Identifying a crystal with the required density from among crystals that contain manganese

The task is to find which of 12 crystals that contain manganese has a density of 6.98 g/cm³, to within 0.10 g/cm³. The density is calculated for one candidate at a time with r2SCAN in VASP 6.6.1. Each candidate's mean atomic mass is known in advance, as shown here.

| candidate | structure | mean atomic mass (u) |
|---|---|---|
| GdMn | CsCl type | 106.1 |
| MnS | I-4m2 | 43.5 |
| MnPt2 | Pn-3m | 148.4 |
| MnSn3 | Fm-3m | 102.8 |
| MnS | rock salt | 43.5 |
| TiMnF3 | cubic perovskite | 32.0 |
| MnS | R-3m | 43.5 |
| MnAs | zinc blende | 64.9 |
| MnO | zinc blende | 35.5 |
| MnSe | rock salt | 67.0 |
| MnO | R-3m | 35.5 |
| MnZn | WC type | 60.2 |

In crystals that contain manganese, earlier calculations show the density tending to be higher when the mean atomic mass is higher. Candidates are chosen with this in mind.

MnS (I-4m2) was calculated first and gives 3.39 g/cm³. Next comes MnSn3, chosen for its higher mean atomic mass of 102.8 u because the last result was too low, and it yields 6.91 g/cm³. This crystal meets the requirement, and no further candidates need checking.